The question is which pressure gives BaZrO3 (cubic perovskite) a band gap of 3.33 eV, within a tolerance of 0.01 eV. Each step is a calculation with PBE, carried out in Quantum ESPRESSO 7.5. Runs are available at 0, 3, 6 and 12 GPa and at no other settings.

To begin with, a run at 0 GPa gives 3.17 eV.

Since the opening run was already at an extreme setting and fell short, the search could only move in one direction from there. It turned next to 3 GPa, which yields 3.21 eV.

Fitting a straight line to the last two points puts the target near 12.0 GPa. At 12 GPa, the nearest setting available, the result is 3.33 eV.

That is within the tolerance, so the search ends there, after three runs.

Here is the full set of runs, in the order in which they were performed.

```json
[
  {"pressure (GPa)": 0, "band gap (eV)": 3.17},
  {"pressure (GPa)": 3, "band gap (eV)": 3.21},
  {"pressure (GPa)": 12, "band gap (eV)": 3.33}
]
```